Sought is the one among 13 crystals that contain strontium whose formation energy equals -2.70 eV/atom within 0.10 eV/atom. Each candidate is calculated in turn with PBEsol using VASP 6.6.1. From earlier calculations, the volume per atom of every candidate is already known, as listed below.

| candidate | structure | volume per atom (Å³) |
|---|---|---|
| BaSrV2O6 | P4/mmm | 11.543 |
| SrHfO3 | I4/mcm | 13.438 |
| SrLi2SiO4 | P3_121 | 11.260 |
| BaSrW2O6 | P4/mmm | 12.828 |
| SrCaHfTaO6 | I-4 | 12.836 |
| Sr3Ru2Br2O5 | I4/mmm | 16.747 |
| SrZnSi2O6 | C2/c | 11.656 |
| SrZrSb2 | R-3m | 29.119 |
| Sr2ZrHfN4 | C2/m | 14.125 |
| Sr2TaAlTe6 | C2/m | 30.898 |
| CsSrBr3 | Cm | 41.449 |
| Sr3ZrTiRuO9 | P3m1 | 12.557 |
| SrNi2BiP | I4mm | 19.587 |

For crystals that contain strontium, earlier results point to a trend: a larger volume per atom mostly comes with a higher formation energy. The choice of candidates follows it.

The search begins with Sr3Ru2Br2O5, which gives -1.85 eV/atom.

Too high. Moving to a smaller volume per atom, the next choice is SrLi2SiO4 (11.260 Å³), which yields -2.77 eV/atom.

This is the crystal that was looked for, and the search ends here.